Among 11 gallium-doped crystals, we looked for a substitution energy of -0.99 eV, within 0.20 eV. The substitution energy was computed with r2SCAN+D3(BJ)-ATM in the unnamed code for one candidate at a time.

The table below lists the distance to the site's neighbours of each candidate from earlier calculations.

```
candidate    crystal structure                      defect  mean distance to neighbours (Å)
SrTiO3        cubic perovskite  Ga-doped, cell of 40 atoms                            1.972
ZnCu2SiS4               Pmn2_1  Ga-doped, cell of 32 atoms                            2.264
Ba2In2O5                  Ima2  Ga-doped, cell of 36 atoms                            2.130
CuAgHgSiSe4                I-4  Ga-doped, cell of 32 atoms                            2.606
In2Si2O7                 Fd-3m  Ga-doped, cell of 44 atoms                            1.956
CdSnO3                    Pnma  Ga-doped, cell of 40 atoms                            2.007
HfS2                 CdI2 type  Ga-doped, cell of 27 atoms                            2.489
Si2GeSnC2                 Imm2  Ga-doped, cell of 30 atoms                            2.010
ZnCu2GeTe4                 I-4  Ga-doped, cell of 40 atoms                            2.626
WSiC2                     P3m1  Ga-doped, cell of 48 atoms                            2.022
CN                        Pnnm  Ga-doped, cell of 64 atoms                            1.776
```

The choice of candidates followed a trend from earlier results for gallium-doped crystals. In these, the substitution energy mostly falls as the distance to the site's neighbours rises.

For Ga-doped WSiC2, the first candidate, the substitution energy is 1.04 eV. The result exceeds the target. Ga-doped ZnCu2SiS4, with its larger distance to the site's neighbours of 2.264 Å, gives 0.19 eV. The linear estimate for the distance to the site's neighbours is 2.600 Å. Among those left, Ga-doped CuAgHgSiSe4 is closest, at 2.606 Å. Its value is 0.03 eV. To lower the result, we chose Ga-doped ZnCu2GeTe4, whose distance to the site's neighbours is larger (2.626 Å). This gives -0.98 eV. This crystal meets the target of -0.99 eV, and the search ends.